The density of SiTe2 (CdI2 type) is to be brought to 5.381 g/cm³, within 0.004 g/cm³, by choosing the strain along [11-20] under uniaxial stress. Each run is a BEEF-vdW calculation in VASP. The available settings are -3, -1.5, 0, +1.5 and +3 %. Runs cannot be performed anywhere else.

A first calculation at 0 % yields 5.338 g/cm³.

The value so far is too low. Since stretching a crystal usually lowers its density, the next setting to try is -1.5 %, which gives 5.357 g/cm³.

Linearly, the target would lie at about -3.4 %. The closest setting available is -3 %. It gives 5.383 g/cm³.

This falls within the tolerance, which ends the search.